# Data for films with (001) faces: locating a given ionisation energy

This section records a search among 16 films with (001) faces for one with an ionisation energy of 4.5 eV, with a tolerance of 0.2 eV. Candidates are calculated one after another with LDA using CP2K.

Previous calculations give the mean nearest-neighbour distance for each of the candidates. These values are set out in the table that follows.

```
candidate         crystal structure                     film  mean nearest-neighbour distance (Å)
PbS(001)                  rock salt                   17.5 Å                                2.732
Sc3In2N5(001)                     –  11 Å, In at the surface                                2.216
AlGaO3(001)                    C2/m                   11.1 Å                                1.773
RbI(001)                          –   8 Å, Rb at the surface                                3.493
YN(001)                           –    7 Å, Y at the surface                                2.317
CdAs(001)                      Pbca                    8.0 Å                                2.526
NaAsClF5(001)                     –   8 Å, Cl at the surface                                1.866
ScInN2(001)                I4_1/amd                    6.8 Å                                2.183
Sc3Al2N5(001)                     –  11 Å, Al at the surface                                2.065
PbSe(001)                         –   9 Å, Pb at the surface                                2.902
AlN(001)                  rock salt                   10.1 Å                                1.993
GeO2(001)                    rutile                    4.3 Å                                1.756
Zr3Si3S4O8(001)                   –    8 Å, S at the surface                                1.831
Zr3Si3Se4O8(001)                  –   8 Å, Se at the surface                                1.865
NaAsBrF5(001)                     –   8 Å, Br at the surface                                1.889
CaMgZnO3(001)                     –   9 Å, Ca at the surface                                2.096
```

In earlier results for films with (001) faces, a lower ionisation energy was mostly found where the mean nearest-neighbour distance was larger. This relation, limited to films with (001) faces, is used to select candidates.

First, CdAs(001) is calculated, giving an ionisation energy of 4.8 eV. This is too high, so the next candidate has a larger mean nearest-neighbour distance: PbS(001), with 2.732 Å. It gives 4.6 eV. This crystal matches the target within the tolerance and is the one sought.